### Search over biaxial strain in its plane for a target mean nearest-neighbour distance of BiSbTe3 (single layer)

The aim was to find the biaxial strain in its plane at which the mean nearest-neighbour distance of BiSbTe3 (single layer) reached 3.0990 Å, within 0.0030 Å. Each run was a PBE calculation in GPAW. Only 0, +1.5, +3 and +6 % were available as settings for the runs.

The search began at 0 %, which gave 3.0760 Å. The value so far was too low. Since stretching a crystal usually moves its atoms apart, the next run used +3 %, which gave 3.1064 Å. The target lay between the results at 0 % and +3 %, so the next run was at +1.5 %, between them. It gave 3.0909 Å. Since +1.5 % and +3 % are neighbouring settings and their results enclosed 3.0990 Å, no further runs were possible. Neither was within the tolerance. The closest value, 3.1064 Å, came from +3 %, and a straight line between the two results reached the target at about +2.3 %.